At which biaxial strain in the (0001) plane does the mean nearest-neighbour distance of Ga2InBi3 (P3m1) come to 2.8267 Å? The tolerance is 0.0010 Å. To answer this, I ran SevenNet-l3i5 calculations in SevenNet 0.13.0. Results can be computed for -1.6, -0.8, 0, +0.8 and +1.6 %, but not for any other setting.

At +1.6 %, the first run gives 2.8388 Å.

So far the result is too high. Since stretching a crystal usually moves its atoms apart, the next setting should be 0 %. The run with 0 % gives 2.8261 Å. The target of 2.8267 Å is met within the tolerance. The search took two runs.